Among 10 crystals of four elements, we look for a band gap of 3.03 eV with a tolerance of 0.20 eV. The band gap of each candidate is calculated with r2SCAN+rVV10 in the unnamed code, one at a time. Each candidate's mean nearest-neighbour distance is known from earlier calculations. The values are:

```
candidate,structure,mean nearest-neighbour distance (Å)
CaZnSi2O6,C2/c,1.7284
BaCaNCl,R3m,2.6552
Ga8Te2Se3S3,P3m1,2.4412
TiAlMoC,P-3m1,2.2686
GaAsP2S6,R3,2.1838
Ta2NiP3F3,Cm,2.1380
Hf6Co3NiSi6,Cm,2.4276
Ca2NbBiO6,Amm2,1.9973
SiGe2SnO8,Cmm2,1.8420
Sr2ZrHfO6,P4mm,2.1939
```

For crystals of four elements, earlier results give a useful rule: when the mean nearest-neighbour distance is larger, the band gap is mostly smaller. The choice below follows this rule.

First, Sr2ZrHfO6 is calculated. The result is a band gap of 4.05 eV. Too high. Following the rule of thumb, we pick Hf6Co3NiSi6, with a larger mean nearest-neighbour distance of 2.4276 Å. The result is 0.00 eV. Linear estimate from the last two results: mean nearest-neighbour distance about 2.2528 Å. The nearest remaining candidate, TiAlMoC at 2.2686 Å, gives 0.00 eV. No crystal was found. To see why the search stops, compare two facts. First, the results so far and the search rule require a mean nearest-neighbour distance between 2.1939 Å and 2.2686 Å. Second, none of the candidates not yet tried lies in that range. The result nearest to the range was 4.05 eV, for Sr2ZrHfO6.